Crystals that contain oxygen: selection by mean nearest-neighbour distance

The search covers 15 crystals that contain oxygen and seeks a mean nearest-neighbour distance of 1.90 Å, within 0.03 Å. Each step is one LAK calculation in VASP 6.6.1. Already known for every candidate is its mean atomic mass:

| candidate | structure | mean atomic mass (u) |
|---|---|---|
| ZnGeO3 | R3c | 37.2 |
| KBaGeO3F | P-6m2 | 45.2 |
| InCuO2 | R-3m | 52.6 |
| SiO2 | P6_322 | 20.0 |
| Li2TaNbO6 | R3 | 38.4 |
| IrRuO4 | Cmmm | 59.5 |
| TaNbIn2O8 | P2 | 52.6 |
| In2O3 | R-3c | 55.5 |
| B3SbO6 | C2 | 25.0 |
| NbVBi2O8 | I-4m2 | 57.5 |
| PbTiO3 | P4mm | 60.6 |
| LaClO | P4/nmm | 63.5 |
| NaTaO3 | Fd-3m | 50.4 |
| SnSiO4 | P2 | 35.1 |
| ZrHfPb2O6 | P4/mmm | 78.0 |

Earlier results for crystals that contain oxygen show that those with a higher mean atomic mass mostly have a larger mean nearest-neighbour distance. This guides the choice.

1. The first candidate is TaNbIn2O8. Its mean nearest-neighbour distance comes out as 1.98 Å.
2. To lower the result, the next crystal has a lower mean atomic mass: NaTaO3, 50.4 u, giving 2.12 Å.
3. NaTaO3 does not follow the guide, as its result moved away from the target. So more than mean atomic mass matters, and the search continues. Since the value is too high, the next candidate has a lower mean atomic mass: ZnGeO3, with 37.2 u. Result: 1.91 Å.

That is the crystal we were looking for, found after three runs.